**Choosing the strain along [11-20] under uniaxial stress that gives Sc2O3 (R3m) a wanted transverse strain**

We look for the strain along [11-20] under uniaxial stress at which Sc2O3 (R3m) has a transverse strain of -0.44 %. A deviation of up to 0.10 % is accepted. The calculations use PBE in VASP 6.6.1. The only settings that can be computed are -2.4, -1.2, +1.2 and +2.4 %.

The first run is at +2.4 %. It gives -0.94 %. The last value was too low. It is known that a crystal that is stretched in one direction usually shrinks across it. We therefore try -1.2 %. With this setting the result is 0.47 %. Drawing a straight line through the last two results gives about +1.1 % for the target. The nearest setting available is +1.2 %. It yields -0.47 %. The result lies within the tolerance. The search took three runs in total.